# Finding the biaxial strain in the (10-10) plane that gives MgTe (wurtzite) a chosen maximum zone-centre phonon frequency without LO shift

The goal here is to find the biaxial strain in the (10-10) plane at which MgTe (wurtzite) has a maximum zone-centre phonon frequency without LO shift of 259.9 cm⁻¹, within 0.6 cm⁻¹. We answer this with PBEsol, using VASP 6.6.1. The set of allowed settings is limited to 0, +1.5, +3 and +4.5 %.

As a starting point, we take +3 %. The result is 254.8 cm⁻¹.

The value is below the target. With only one run, the direction is not yet known, so we try +4.5 % next, which gives 250.6 cm⁻¹.

If we draw a straight line through the last two results, it meets the target at roughly +1.2 %. We use the closest setting, +1.5 %, and obtain 258.3 cm⁻¹.

Since the last step fell short of the target, we go on to 0 %. The result is 261.1 cm⁻¹.

No available setting meets the tolerance. The neighbouring settings 0 % and +1.5 % give results on either side of 259.9 cm⁻¹, and of these 0 % comes closest with 261.1 cm⁻¹. Interpolating linearly between them, the target would be reached at about +0.6 %.

The table below lists all the runs described above, in the order in which they were carried out.

| strain (%) | max. phonon at Γ, no LO shift (cm⁻¹) |
|---|---|
| 3 | 254.8 |
| 4.5 | 250.6 |
| 1.5 | 258.3 |
| 0 | 261.1 |